Selecting among crystals that contain bismuth by formation energy

To find a crystal among 11 crystals that contain bismuth with a formation energy of −2.753 eV/atom to within 0.100 eV/atom, sequential PBEsol calculations were carried out in VASP. Earlier calculations had provided the volume per atom for every candidate, as summarised in the following table.

```
candidate    structure  volume per atom (Å³)
KMgBi           P4/nmm                  33.0
LiBi         CsCl type                  22.6
TaBiO4            Cmmm                  14.1
ZrPbBi2O6        I-42m                  15.7
Bi2Se3            Pnma                  27.4
LiBiO3            C2/m                  13.6
La3In4BiO12         Pm                  13.9
Al2InBi3         I-4m2                  33.9
LiHf2BiO6        I-42m                  12.8
CuBi2           I4/mcm                  23.3
GaBi            P4/nmm                  25.6
```

For crystals that contain bismuth, earlier results indicated that the formation energy was mostly higher when the volume per atom was larger. The choice of candidates followed this trend.

For GaBi, calculated first, the formation energy came out as 0.044 eV/atom.

The value lay above the target, and the search moved to a smaller volume per atom. The candidate LiHf2BiO6, with a volume per atom of 12.8 Å³, gave −2.708 eV/atom.

This crystal was therefore identified as the one sought, and the search ended after two runs.